The task is to find the pressure at which the Fermi velocity of Nb2C (CdI2 type) reaches 3.035 ×10⁵ m/s, within 0.008 ×10⁵ m/s. Calculations with PBEsol in GPAW answer it. Settings are fixed in advance. They are 0, 3, 6 and 12 GPa, and runs are possible at these only.

First run: at 3 GPa, the value is 3.085 ×10⁵ m/s. Too high so far. To find the direction, the next run is at 12 GPa. The result is 3.205 ×10⁵ m/s. A linear estimate from the last two runs points to about −0.7 GPa. The closest setting that can be used is 0 GPa. The result there is 3.041 ×10⁵ m/s. This is within the tolerance. The search ends.

The runs above are summarized in the table below. They are listed in the sequence in which they were run.

```
pressure (GPa),mean Fermi velocity (×10⁵ m/s)
3,3.085
12,3.205
0,3.041
```